The question is which of 16 crystals of three elements reaches a minimum direct gap of 6.7 eV, with a tolerance of 0.2 eV. GLLB-SC calculations in GPAW test one candidate at a time. The structures used here had earlier been relaxed with r2SCAN+D3(BJ).

The mean atomic mass of each candidate is already known:

```
candidate  structure  mean atomic mass (u)
NbS2Cl2         C2/m                  45.6
GaInSe2          R3m                  85.6
ZrHfCl8           P2                  55.3
Ga2TeSe           Cm                  86.5
Sb4Se3S3      Pmn2_1                  82.0
BiSbTe3         C2/m                 142.7
Mo2SeS3       P2_1/m                  61.2
Be4I5Br3          P1                  75.9
WMoSe4            Cm                  99.3
Mo2Se3S         P2/m                  76.8
ScAlCl6           R3                  35.6
InCuBr4         C2/m                  83.0
BiSb3Te6          Pm                 134.0
HgPbTe2          R3m                 165.7
NbS2Br2          P-1                  63.4
InPS4           I222                  45.7
```

Within crystals of three elements, mean atomic mass and minimum direct gap mostly move in opposite directions in earlier results, with a higher mean atomic mass giving a smaller minimum direct gap. This guides which candidate comes next. First up is Mo2SeS3, with a result of 1.8 eV. The result is too low. Next is ScAlCl6, whose mean atomic mass is lower at 35.6 u, and it gives 6.7 eV. This crystal is the one that was looked for, so the search ends here.